The aim is to find the pressure at which GaIn4Sb4As (R-3m) has a lattice parameter a of 4.1064 Å, within 0.0020 Å. The lattice parameter a is calculated with PBEsol in VASP 6.6.1. The available settings are limited to 0, 0.5, 1 and 2 GPa.

A first calculation at 0 GPa gives 4.1300 Å. So far the value is too high. The next setting, 1 GPa, is chosen on the side indicated by the fact that pressure usually shortens the lattice parameters, and it gives 4.1075 Å. The result lies within the tolerance, so the search stops here.